The search covered 11 crystals that contain magnesium, and the aim was a minimum direct gap of 1.375 eV, within 0.100 eV. The minimum direct gap was obtained for each candidate in turn with RPBE in VASP.

The table below lists the volume per atom of the candidates, taken from earlier calculations.

```
candidate     structure  volume per atom (Å³)
MgO2               Pa-3                10.085
Mg4TeSe3            R3m                29.570
Mg2Si      antifluorite                21.955
MgHgSe2            P3m1                29.924
Mg2CdO3            P3m1                14.149
MgGeN2           P2_1/c                13.160
MgSiN2             P3m1                11.314
BaMg2P2           P-3m1                26.135
Mg3ZnS4           Pm-3m                18.048
MgGeO3              R-3                10.418
MgCdSe2             R3m                29.418
```

The selection was guided by earlier results for crystals that contain magnesium, in which the minimum direct gap was mostly smaller where the volume per atom was larger. The first candidate was Mg2Si, whose minimum direct gap came out at 1.815 eV. As the value was above the target, MgCdSe2 was calculated next, having a larger volume per atom, 29.418 Å³. It gave 1.323 eV. This result met the target of 1.375 eV within the tolerance, so the crystal sought had been identified after two runs.